# Control of the volume per atom of WMo2S6 (Cm) through the biaxial strain in the (001) plane

I searched for the biaxial strain in the (001) plane at which the calculated volume per atom of WMo2S6 (Cm) equals 18.2 Å³ within 0.1 Å³. All runs used GFN1-xTB in tblite 0.8.0. Only a fixed set of settings could be run, namely -1.5, 0, +1.5 and +3 %.

The starting point was 0 %, where the value came out as 17.3 Å³. The last result was too low, and because stretching a crystal usually gives it more volume, the following run used +1.5 %. It returned 17.8 Å³.

A straight line through the last two runs reaches the target at about +2.7 %. The nearest available setting is +3 %, and it gave 18.2 Å³. With this value inside the tolerance, I ended the search, having made three runs.